We seek the biaxial strain in the (0001) plane at which the band gap of W2SeS3 (P3m1) reaches 0.51 eV within 0.02 eV, using calculations with MS2 in GPAW. Before the calculations, each structure was relaxed with PBE+D3(BJ). Runs exist for -2.4, -1.2, 0, +1.2 and +2.4 % and for no other setting.

The calculation at -1.2 % comes first and gives 0.93 eV. Too high, but with one run the direction is unknown. A second run at +1.2 % gives 0.75 eV.

The result moved toward the target without reaching it, so we continue to +2.4 %, which gives 0.52 eV. The result matches the target of 0.51 eV within tolerance, and no further runs are needed.

Below, each run is listed in the order in which it was carried out.

```
strain (%)  band gap (eV)
-1.2                 0.93
1.2                  0.75
2.4                  0.52
```